For a set of 15 crystals that contain mercury, a candidate with a minimum direct gap of 2.2 eV, within 0.1 eV, was sought. The calculations were performed with GPAW and r2SCAN+D3(BJ), one candidate at a time. The structures used here were obtained from a preceding relaxation with PBE+D3(BJ). The table below summarizes the mean atomic mass of the candidates, which was known prior to the search.

```
candidate          mean atomic mass (u)
MgHgBr4 (P-4m2)                   90.75
CdHgI4 (P-4m2)                   136.77
MgHgCl4 (P-4m2)                   61.12
HgPbTe2 (R3m)                    165.75
HgIBr (P-4m2)                    135.80
HgPbSe2 (R3m)                    141.43
CdHgI2Br2 (P-4m2)                121.10
HgPbS2 (R3m)                     117.98
ZnHg2Se3 (C2)                    117.25
MgHgI4 (P-4m2)                   122.08
CdHgBr4 (P-4m2)                  105.44
Hg3TeS2 (C2)                     132.25
HgICl (P-4m2)                    120.98
HgSnSe2 (Cm)                     119.31
ZnHg2Te3 (C2)                    141.56
```

The choice of the next candidate was based on earlier results for crystals that contain mercury, according to which a higher mean atomic mass is mostly accompanied by a smaller minimum direct gap. Initially, MgHgCl4 was calculated, and its minimum direct gap was found to be 2.8 eV. As the value was too high, MgHgBr4 was taken next because of its higher mean atomic mass of 90.75 u. A value of 2.5 eV was obtained. Fitting a straight line to the last two results pointed to a mean atomic mass of about 120.38 u. Next was HgICl, with 120.98 u, the nearest available. Result: 1.2 eV. A straight line through the last two results put the target at a mean atomic mass of about 97.73 u. Of the candidates left, CdHgBr4 came nearest, at 105.44 u, and gave 2.2 eV. This crystal is therefore the one that was sought, and the search was ended.